### BaSn2PbO6 (P4/mmm): adjusting strain along [100] under uniaxial stress to obtain a required band gap

For BaSn2PbO6 (P4/mmm), the question is which strain along [100] under uniaxial stress yields a band gap of 1.09 eV, within 0.01 eV. The answer is sought through PBEsol calculations performed with Quantum ESPRESSO 7.5. The admissible settings are limited to -1, -0.5, 0, +0.5 and +1 %.

The first run, at +1 %, gives 1.02 eV.
An extreme setting was used for the first run, and the resulting value fell short of the target. The remaining settings all lie on one side of it. Of these, 0 % came next and gave 1.09 eV.
The target is thereby reached within the tolerance, which ends the search after a total of two runs.